Here we search 11 crystals that contain cadmium for one with an elastic constant C11 of 134.50 GPa, accepting a deviation of 3.00 GPa. The calculations, made one candidate at a time, use PBEsol in Quantum ESPRESSO.

For each candidate, the formation energy is known from earlier calculations and is shown below.

```
candidate,structure,formation energy (eV/atom)
MgCdO2,R3m,-1.790
HgCdSe2,P-4m2,-0.370
Cd3SnS4,P4/mmm,-0.533
MgCdSe2,R-3m,-0.843
Ga2CdS4,spinel,-0.626
ZnCd2F6,P-3m1,-2.157
KCdF3,cubic perovskite,-2.399
AlInCdSe4,I-4,-0.653
ZnGa4CdO8,F-43m,-1.779
CdCu2Pb,Heusler,0.258
MgCd2F6,P-3m1,-2.563
```

To choose among the candidates, we can draw on earlier results for crystals that contain cadmium. In these, crystals with a higher formation energy mostly have a lower elastic constant C11.

For the first run we choose Cd3SnS4, and obtain 114.26 GPa. This is too low, so we next choose a crystal with a lower formation energy: MgCdSe2, whose formation energy is −0.843 eV/atom. It gives 117.54 GPa. Assuming a straight line through the two most recent points, the target should correspond to a formation energy of about −2.446 eV/atom. We therefore calculate KCdF3, whose formation energy of −2.399 eV/atom is closest, and obtain 120.98 GPa. The result falls short of the target. Following the rule of thumb, we move to a lower formation energy and calculate MgCd2F6, whose formation energy is −2.563 eV/atom. The result is 136.12 GPa. With this result we have found the crystal we were looking for, and no further candidates need to be examined.